# Screening of crystals that contain magnesium for a prescribed mean nearest-neighbour distance

Target: mean nearest-neighbour distance of 2.0054 Å, tolerance 0.0400 Å. Candidates: 11 crystals that contain magnesium. Method: PBE. Program: VASP 6.6.1. Calculations are made one candidate at a time. The following table gives the mean atomic mass of every candidate, which is available in advance.

| candidate | structure | mean atomic mass (u) |
|---|---|---|
| MgCd2Se3 | P6_3mc | 81 |
| KMgBi | P4/nmm | 91 |
| Mg3ZnSe3S | Cm | 51 |
| Li2MgBi | P4/mmm | 62 |
| Mg2PbSe2S | P-3m1 | 74 |
| MgTl2N2 | R-3m | 92 |
| MgZn8CuO10 | C222 | 39 |
| Mg2SeS | Pmn2_1 | 40 |
| Mg3ZnO4 | P-6m2 | 25 |
| YbMg2BiSb | P3m1 | 110 |
| MgCuNCl | I-4m2 | 34 |

Among crystals that contain magnesium, a higher mean atomic mass has mostly gone with a larger mean nearest-neighbour distance in earlier results. The next candidate is chosen on this basis. The search begins with YbMg2BiSb, which gives 2.9764 Å. Since the value exceeds the target, the search moves to a lower mean atomic mass. Mg3ZnSe3S, at 51 u, gives 2.4899 Å. To lower the result, Mg3ZnO4 is chosen, whose mean atomic mass is lower (25 u). Its value is 2.0296 Å. This crystal is the one sought, and the search ends.